**Selecting from films that contain zinc by target ionisation energy**

Among 13 films that contain zinc, the task is to find a crystal whose ionisation energy is 4.6 eV to within 0.1 eV. The ionisation energy is calculated with PBEsol, in VASP, candidate by candidate. Earlier calculations supply the band gap for the candidates, tabulated here.

\begin{tabular}{lrrr}
\hline
candidate & crystal structure & film & band gap (eV) \\
\hline
Zn5Te3Se2(11-20) & R3m & 4.2 Å & 2.381 \\
CaZn2P2(11-20) & P-3m1 & 4.0 Å & 1.655 \\
Zn2SeS(10-10) & P6\_3mc & 10.1 Å & 1.597 \\
BaZn2P2(101) & I4/mmm & 11.4 Å & 0.405 \\
ZnCdTe2(11-20) & P3m1 & 8.8 Å & 1.839 \\
MgZnSe2(11-20) & P3m1 & 10.2 Å & 2.263 \\
MgZn3SeS3(010) & Cm & 7.8 Å & 2.633 \\
ZnCdAsI(11-20) & R3m & 6.6 Å & 1.591 \\
Zn3SeS2(11-20) & P3m1 & 5.8 Å & 2.172 \\
ZnSiSb2(11-20) & R3m & 4.3 Å & 0.694 \\
Zn4CdSe5(100) & I-4m2 & 8.1 Å & 1.655 \\
ZnCd2SeS2(100) & Imm2 & 4.1 Å & 2.188 \\
MgZn4Se4S(11-20) & R3m & 6.0 Å & 2.159 \\
\hline
\end{tabular}

Among films that contain zinc, a larger band gap has mostly gone with a higher ionisation energy in earlier results. The choice follows this.

1. The search starts with ZnCdAsI(11-20), which gives 5.3 eV.
2. Above target. Next is ZnSiSb2(11-20), whose band gap is smaller, at 0.694 eV. It returns 5.1 eV.
3. The last result is too high, so a crystal with a smaller band gap comes next: BaZn2P2(101), at 0.405 eV. It gives 4.6 eV.

Close enough to 4.6 eV, so this crystal is the one looked for.